# Selecting from crystals of space group P2/m that contain iodine by band gap

Question: which of 10 crystals of space group P2/m that contain iodine has a band gap of 0.431 eV, within 0.100 eV? The band gap is calculated one candidate at a time with PBEsol in GPAW. The candidates and their formation energies, as found in earlier calculations, are as follows.

| candidate | formation energy (eV/atom) |
|---|---|
| VCuI2F | −0.770 |
| MgGaSe2I | −0.600 |
| Na3Li3I2Cl4 | −1.669 |
| MnGaSe2I | −0.206 |
| MgInTe2I | −0.443 |
| MgScSe2I | −1.138 |
| MgInS2I | −0.729 |
| NaMgHI2 | −0.904 |
| K8SnPbI12 | −1.388 |
| MgInSe2I | −0.652 |

The choice of candidates follows a trend seen earlier for crystals of space group P2/m that contain iodine. Those with a higher formation energy mostly have a smaller band gap. MgInTe2I is calculated first and gives 0.000 eV. Below target. Next is MgGaSe2I, with a lower formation energy of −0.600 eV/atom: 0.400 eV. This crystal is the one that was looked for, and the search ends.